Target density for Cd2SeS (P3m1): a search over the biaxial strain in the (10-10) plane

I looked for the biaxial strain in the (10-10) plane at which the density of Cd2SeS (P3m1) reaches 4.903 g/cm³, within 0.006 g/cm³, by calculating it with PET-OMat-S in UPET. Only 0, +0.8, +1.6 and +2.4 % can be used as settings.

I started at +2.4 %, which gives 4.868 g/cm³. At this point the result was too low. It is known that stretching a crystal usually lowers its density, so the next run used +1.6 % and gave 4.905 g/cm³. This falls within the tolerance, which ends the search after two runs.